# Finding the biaxial strain in the (001) plane that gives WMo (CsCl type) a target Fermi velocity

This search asks at which biaxial strain in the (001) plane the Fermi velocity of WMo (CsCl type) reaches 6.33 ×10⁵ m/s, within 0.01 ×10⁵ m/s. LDA calculations in Quantum ESPRESSO 7.5 answer it. Runs exist only at the following settings: -1, 0, +1 and +2 %.

A first run at 0 % returns 6.57 ×10⁵ m/s. Too high, but one run leaves the direction unknown. We therefore run at +2 %, which yields 6.32 ×10⁵ m/s. At +2 %, with 6.32 ×10⁵ m/s, the search reaches its target of 6.33 ×10⁵ m/s. It takes two runs. An interpolation between the runs places the exact value of 6.33 ×10⁵ m/s near +1.92 %.